**Finding the share of In replaced by Al that gives In2AsP (Pmn2_1) a target volume per atom**

This section determines the share of In replaced by Al for which In2AsP (Pmn2_1) attains a volume per atom of 24.8 Å³, to within 0.3 Å³, using PBE calculations in GPAW 26.7.0. Runs can be carried out only at 0, 25, 50, 75 and 100 %, so the answer has to be found among these settings.

As a starting point, a run at 25 % yields 26.2 Å³. The value lies above the target. Since one run alone does not indicate the direction to take, a second calculation is done at 0 %, which gives 27.8 Å³.

By a linear estimate from the two most recent runs, the target lies at about 47 %. The calculation at the nearest available setting, 50 %, gives 24.8 Å³. This is within the tolerance, and the search ends here after three runs.